Calculations with MACE-MPA-0 in MACE were used to establish at which pressure the lattice parameter c of BaZrCuO4 (I4mm) comes to 13.2201 Å, with a tolerance of 0.0200 Å. Only the settings 0, 2, 4 and 8 GPa can be used for the runs.

At 8 GPa, the first calculation yielded 12.9369 Å. It is known that pressure usually shortens the lattice parameters. Because the current value is too low, 2 GPa was chosen next, and it yielded 13.1740 Å. From a straight line through the last two points, the target is expected at approximately 0.8 GPa, so the nearest available setting, 0 GPa, was used next, giving 13.2712 Å. No setting meets the target. The target of 13.2201 Å lies between the results for the neighbouring settings 0 GPa and 2 GPa, but neither is within the tolerance. The closest result, 13.1740 Å, was obtained with 2 GPa. Linear interpolation between the two results reaches the target at about 1.1 GPa.